The search covers 8 crystals that contain sodium. Target: a Young's modulus of 299.2 GPa, tolerance 7.0 GPa. Each candidate is calculated separately with PBEsol in VASP 6.6.1.

Formation energy for each candidate, from earlier calculations:

```
candidate           structure  formation energy (eV/atom)
K5Na3S4                 P-43m                      −1.027
K2Na2Br2O              I4/mmm                      −1.453
CsNa3I4                 Pm-3m                      −1.378
KNa2AgO2                 I4mm                      −1.022
NaLiGeTeO6                 R3                      −1.668
NaBeAgSnSe4               I-4                      −0.492
NaTaO3       cubic perovskite                      −2.710
BaNaZr2O6              P4/mmm                      −2.927
```

The choice of candidate follows a trend seen in earlier results for crystals that contain sodium. There, a higher formation energy mostly comes with a lower Young's modulus.

The first candidate is CsNa3I4, with a Young's modulus of 16.2 GPa.

To raise the value, a crystal with a lower formation energy is taken: NaTaO3, at −2.710 eV/atom. Its result is 294.6 GPa.

This crystal satisfies the requirement, so no further candidates are checked. Total: two runs.